Finding the biaxial strain in the (001) plane at which GeSnSe4 (I-4) reaches a chosen electronic permittivity

This part asks at which biaxial strain in the (001) plane the electronic permittivity of GeSnSe4 (I-4) comes to 7.08, with a tolerance of 0.01. To answer this, calculations were run with PBE in VASP. No settings other than -0.75, 0, +0.75 and +1.5 % can be used in the calculations.

The value at 0 %, the first setting tried, is 6.99. The value is below the target. Since a single run does not show the direction, a second run at +0.75 % is needed, and it gives 6.90.

Following a straight line through the last two points, the target should be reached at about −0.75 %. At −0.75 %, the closest setting available, the result is 7.08. Since this lies within the tolerance, no further runs are needed.

For reference, the runs described so far are summarised below in the order in which they were done.

```
strain (%)  electronic relative permittivity
0                                       6.99
0.75                                    6.90
−0.75                                   7.08
```